## A screen of crystals with the rock-salt structure by volume per atom

Which of 9 crystals with the rock-salt structure has a volume per atom of 18.5 Å³, within 0.8 Å³? The volume per atom is calculated with optPBE-vdW in VASP 6.6.1, one candidate at a time. Each candidate's mean atomic mass is known from the start and appears in the following table.

```
candidate  mean atomic mass (u)
BaS                          85
PbS                         120
ScS                          39
PbSe                        143
NiO                          37
InTe                        121
LaTe                        133
PbTe                        167
CdO                          64
```

Earlier data on crystals with the rock-salt structure show a tendency that helps here. Those with a higher mean atomic mass mostly also have a larger volume per atom, and the next candidate is chosen accordingly.

We begin with LaTe. Its volume per atom comes out as 34.6 Å³. That is too high, so the next candidate has a lower mean atomic mass: ScS, with 39 u. It gives 18.0 Å³. This is close enough to 18.5 Å³, so this crystal is the answer to the search.